# Matching a required band gap within crystals of space group Pa-3

Among 11 crystals of space group Pa-3, I looked for one with a band gap of 3.894 eV to within 0.200 eV, running AM05 in VASP 6.6.1 on one candidate after the other.

Earlier calculations give the volume per atom for every candidate, listed below.

| candidate | volume per atom (Å³) |
|---|---|
| TaTe2 | 25.9 |
| GeN2 | 8.7 |
| ReTe2 | 22.5 |
| SnSe2O6 | 15.9 |
| MgO2 | 9.5 |
| SiO2 | 7.4 |
| MoTe2 | 24.5 |
| NbTe2 | 26.1 |
| WTe2 | 23.9 |
| SnS2O6 | 14.5 |
| SnTe2O6 | 17.4 |

In earlier results for crystals of space group Pa-3, the volume per atom and the band gap mostly move in opposite directions. A larger volume per atom therefore points to a smaller band gap, and that guides the choice.

For NbTe2, the first candidate, the result is 0.000 eV.

Too low. The next candidate is MgO2, whose volume per atom is smaller at 9.5 Å³, and it gives 3.938 eV.

This is close enough to 3.894 eV, and the search ends here after two runs.